### Crystals of space group P-43m: selection by minimum direct gap

This report covers a search among 12 crystals of space group P-43m for a minimum direct gap of 3.522 eV within 0.100 eV. Each candidate is calculated separately with LDA in GPAW 26.7.0. Table of mean nearest-neighbour distances for all candidates, taken from earlier calculations:

```
candidate    mean nearest-neighbour distance (Å)
Si3As4                                    2.3870
NbCu3Te4                                  2.5542
Ti4CoIr3Sb4                               2.5484
TaCu3Te4                                  2.5562
Al4AsP3                                   2.3690
TaCu3Se4                                  2.3656
Hf3SnO8                                   2.0366
Al3GaSb4                                  2.6310
AlGa3P4                                   2.3508
Al3InSb4                                  2.6616
Al3InP4                                   2.3785
TaCu3S4                                   2.2995
```

Earlier results for crystals of space group P-43m show that those with a larger mean nearest-neighbour distance mostly have a smaller minimum direct gap. This guides the choice of candidates.

1. Starting with Si3As4, the calculated minimum direct gap is 0.442 eV.
2. The value falls short of the target. Next is TaCu3S4, which has a smaller mean nearest-neighbour distance (2.2995 Å). Result: 2.287 eV.
3. The result is too low. Hf3SnO8, with a smaller mean nearest-neighbour distance (2.0366 Å), follows and gives 4.215 eV.

Search closed without a match. From the results so far and the rule guiding the search, the wanted crystal should have a mean nearest-neighbour distance between 2.0366 Å and 2.2995 Å, yet none of the untried candidates falls in that range. The closest result was that of Hf3SnO8, at 4.215 eV.